## Choosing the pressure that gives AlGaSbAs (P3m1) its target lattice parameter c

Problem: at which pressure does the lattice parameter c of AlGaSbAs (P3m1) reach 6.859 Å, to within 0.005 Å? This is answered by calculations with CHGNet 0.3.0 in the chgnet package. We may carry out runs at 0, 0.5, 1 and 1.5 GPa and at no intermediate or additional settings.

The first run, at 0 GPa, gives 6.948 Å. The value so far is too high. Since pressure usually shortens the lattice parameters, the next setting to try is 0.5 GPa, which gives 6.924 Å.

Linearly, the target would lie at about 1.85 GPa. The closest setting available is 1.5 GPa. It gives 6.856 Å. That lies within the tolerance, and the search is complete after three runs.